## Search for the strain along [010] under uniaxial stress that gives CoRu3 (Imm2) the wanted transverse strain

Here the question is at what strain along [010] under uniaxial stress the transverse strain of CoRu3 (Imm2) comes to −0.332 % within 0.080 %, and it is answered by PBEsol calculations run in VASP. At -3, -1.5, +1.5 and +3 %, and at no other setting, runs could be performed.

At −1.5 %, the initial value is 0.404 %. Given that a crystal that is stretched in one direction usually shrinks across it, and that the value so far is too high, the next setting is +1.5 %. It gives −0.373 %.

Since this is within the tolerance, no further runs are needed, and the search is complete after two runs. An interpolation between the runs places the exact value of −0.332 % at roughly +1.34 %.